Locating a target lattice parameter a for Al2Cu (I4/mcm) by scanning the pressure

At which pressure does Al2Cu (I4/mcm) attain a lattice parameter a of 6.00 Å, within 0.01 Å? optB86b-vdW calculations in VASP address this. Runs are available at 0, 2.5, 5 and 7.5 GPa and at no intermediate values.

A first calculation at 0 GPa returns 6.03 Å. At this stage the result is too high. It is known that pressure usually shortens the lattice parameters. The search therefore moves to 5 GPa, which yields 5.94 Å. Following a straight line through the latest pair of runs points to roughly 1.7 GPa. The calculation at 2.5 GPa returns 5.98 Å. No setting meets the tolerance. The target of 6.00 Å lies between the results for the neighbouring settings 0 GPa and 2.5 GPa, yet neither is close enough. The closest is 2.5 GPa, with 5.98 Å. A straight line between the two results reaches the target at about 1.5 GPa.